**Finding the share of Ga replaced by Al that gives GaSb (zinc blende) a chosen lattice parameter a**

We look for the share of Ga replaced by Al at which the lattice parameter a of GaSb (zinc blende) reaches 6.156 Å within 0.003 Å, and answer this with PBEsol calculations in VASP. Only the settings 0, 25, 50, 75 and 100 % are open to calculation.

The search begins at 50 %, where the result is 6.141 Å. To find the direction from a value that is too low, we add a run at 100 %, which yields 6.169 Å. A straight line through the last two runs reaches the target at about 77 %. The nearest available setting is 75 %, and it gives 6.155 Å. With this value inside the tolerance, no further run is needed.

For reference, the table below collects every run from the preceding paragraphs in chronological order.

| share replaced (%) | a (Å) |
|---|---|
| 50 | 6.141 |
| 100 | 6.169 |
| 75 | 6.155 |